**The thickness of a film with (001) faces at which ZrO2 (I4_1/amd) reaches a target electron affinity**

To find the thickness of a film with (001) faces for which the electron affinity of ZrO2 (I4_1/amd) is 2.351 eV (within 0.020 eV), I ran a series of PBE calculations in VASP 6.6.1. Only 5.4, 8.1, 10.8 and 13.5 Å can be used as settings.

A first run at 8.1 Å results in 2.693 eV.

Because the result is too high and a single point gives no direction, the next run was at 5.4 Å. It yields 2.359 eV.

That is close enough to the target of 2.351 eV, and no further runs were needed.